Searching over the pressure to reach a target maximum zone-centre phonon frequency without LO shift for YHF (half-Heusler)

For YHF (half-Heusler), we looked for the pressure at which the maximum zone-centre phonon frequency without LO shift was 949.7 cm⁻¹, give or take 7.0 cm⁻¹. We ran MACE-MPA-0 in MACE 0.3.16 at one setting after another. We could only run calculations at 0, 4, 8 and 12 GPa, so we limited the search to these settings.

We started at 0 GPa and got 852.3 cm⁻¹. We had started at one end of the range, and the result there was already too low. Because no setting lay further out on that side, the search could only continue in the other direction. The next run used 4 GPa and returned 894.0 cm⁻¹. We drew a straight line through the last two results. It crossed the target at about 9.3 GPa, so we ran the nearest available setting, 8 GPa, and got 947.1 cm⁻¹. This was within the tolerance, so the search stopped here.